## Which of the crystals that contain aluminium has the shear modulus we want

Here we have 15 crystals that contain aluminium, and we want the one whose shear modulus is 68 GPa, give or take 3 GPa. The shear modulus of each candidate gets calculated with MACE-MPA-0 in MACE 0.3.16, one after the other. Earlier calculations have the volume per atom for all the candidates, listed below.

| candidate | volume per atom (Å³) |
|---|---|
| AlPO4 (I-4) | 16.383 |
| Mg2Al2GaInO8 (Pm) | 10.987 |
| Al2Ga2PN3 (Amm2) | 13.213 |
| LuScAl2O6 (P-3m1) | 10.966 |
| ScTaAlGa (Pmm2) | 17.279 |
| AlP (WC type) | 16.410 |
| Al4B4Sb5As3 (P3m1) | 21.743 |
| Al3Pd3PtGe (R3) | 14.786 |
| Sc5Al2N7 (I-4m2) | 13.363 |
| AlIn2AsP2 (Cm) | 25.329 |
| AlInSe3 (C2/m) | 25.238 |
| ScAl2InO6 (P-3m1) | 10.938 |
| La2AlFeO6 (C2/m) | 11.866 |
| AlCoBi2O6 (P4/mmm) | 11.134 |
| TiAlNiAg (P4mm) | 14.874 |

So for crystals that contain aluminium, earlier results say the volume per atom and the shear modulus mostly move in opposite directions. A larger volume per atom tends to mean a lower shear modulus, and we pick on that basis.

We start with AlInSe3, whose shear modulus comes out as 17 GPa.

This undershoots. The search turns to TiAlNiAg, whose volume per atom is smaller at 14.874 Å³. The result is 49 GPa.

Below the target. Next is AlCoBi2O6, whose volume per atom is smaller at 11.134 Å³, giving 85 GPa.

Drawing a straight line through these two points, the target falls near a volume per atom of 12.900 Å³. Closest among the remaining crystals is Al2Ga2PN3 (13.213 Å³), which gives 63 GPa.

The result lies below the target. The next candidate therefore has a smaller volume per atom, namely La2AlFeO6 at 11.866 Å³, and gives 69 GPa.

That matches 68 GPa, so the search ends here after five runs.